Find the strain along [010] under uniaxial stress for which the effective hole mass of WMoSe3S (Pm) equals 0.889 mₑ, within 0.004 mₑ. The calculations use rev-vdW-DF2 and run in VASP 6.6.1. The runs can be done at -1.6, -0.8, 0, +0.8 and +1.6 %. No other settings are possible.

The first setting is 0 %. The value there is 0.928 mₑ. This is too high. One run does not show which way to go. So a second run is made at -1.6 %. It gives 0.974 mₑ. A straight line through the last two runs reaches the target at about +1.36 %. The nearest setting available is +1.6 %. It gives 0.888 mₑ. This meets the target of 0.889 mₑ within the tolerance. The search took three runs.